# Setting the pressure of CsSnI3 (cubic perovskite) by adjusting the isotropic strain

The task is to find the isotropic strain at which CsSnI3 (cubic perovskite) has a pressure of 2.3 GPa, to within 0.1 GPa. The pressure is calculated with LDA in the unnamed plane-wave code. We are restricted to runs at -3, -2.4, -1.8, -1.2 and -0.6 %.

At -2.4 %, the first calculation gives 1.8 GPa.

The value so far is too low. Since compressing the lattice raises the pressure, the next setting to try is -3 %, which gives 2.4 GPa. This meets the target of 2.3 GPa within the tolerance, and the search ends.